For ZrS2 (single layer), the biaxial strain in its plane is varied until the mean nearest-neighbour distance is 2.589 Å within 0.001 Å. Each run is a PBE calculation in Quantum ESPRESSO. Possible settings: -1, 0, +1 and +2 % only.

First run at 0 % gives 2.573 Å. Current result too low, and stretching a crystal usually moves its atoms apart, so the search moves to +2 %. Result: 2.589 Å. Close enough to 2.589 Å, and the search stops here.